Which of these 16 crystals of space group Cm has a band gap of 3.494 eV, within 0.100 eV? We find out by calculating band gap for one candidate after another with SCAN in VASP 6.6.1.

For guidance, this is the known mean atomic mass of each candidate:

| candidate | mean atomic mass (u) |
|---|---|
| WMoSi2Ge2 | 80 |
| Si6GeSn5 | 70 |
| Si4GeSn3 | 68 |
| Al3Ga2InP2N4 | 38 |
| VBiSe4 | 96 |
| Al3Ga2InP6 | 43 |
| AlGaInN3 | 42 |
| ScAlIn2O6 | 40 |
| Ge2Sn3 | 100 |
| Hf3Nb3CrN7 | 69 |
| Ga5InAs3P3 | 65 |
| Al2InN3 | 35 |
| Si3Ge2Sn3 | 73 |
| Si5Sn3 | 62 |
| YSc3AlN5 | 32 |
| KPTeH2O3 | 31 |

In crystals of space group Cm, the trend from earlier results is that the band gap is mostly smaller where the mean atomic mass is higher. We'll let that guide the choice.

First up is Ga5InAs3P3: 0.961 eV.

Too low. Next is KPTeH2O3, whose mean atomic mass is lower at 31 u, and it gives 3.449 eV.

This one meets the target of 3.494 eV within the tolerance, which makes it the crystal we were after.